The target is a Fermi velocity of 4.46 ×10⁵ m/s ± 0.10 ×10⁵ m/s. Among 11 crystals of space group Imm2, candidates are calculated one by one using PBEsol (Quantum ESPRESSO 7.5). The following table lists the known mean atomic mass of each candidate.

| candidate | mean atomic mass (u) |
|---|---|
| TaNbCS | 79.5 |
| InSb | 118.3 |
| FeCoNi | 57.8 |
| FeCoPt | 103.3 |
| LiIr3 | 145.9 |
| CoPdPt | 120.1 |
| TaNbAsP | 94.9 |
| Co2NiCu | 60.0 |
| FeCoPd | 73.7 |
| Ni3Pd | 70.6 |
| RuRe3 | 164.9 |

Earlier results for crystals of space group Imm2 show that a higher mean atomic mass mostly accompanies a higher Fermi velocity. This trend guides the choice of candidates.

Initial candidate: Ni3Pd, with 1.96 ×10⁵ m/s.

The last value lies below the target. Moving to a higher mean atomic mass, FeCoPt (103.3 u) is calculated, and 2.83 ×10⁵ m/s is obtained.

The last two points, taken as linear, give a mean atomic mass of about 164.6 u for the target. The nearest remaining candidate, RuRe3 with 164.9 u, gives 5.02 ×10⁵ m/s.

A linear estimate in mean atomic mass gives about 149.1 u. The best match left is LiIr3 (145.9 u), with 4.39 ×10⁵ m/s.

With this result, the crystal matching the target of 4.46 ×10⁵ m/s is found.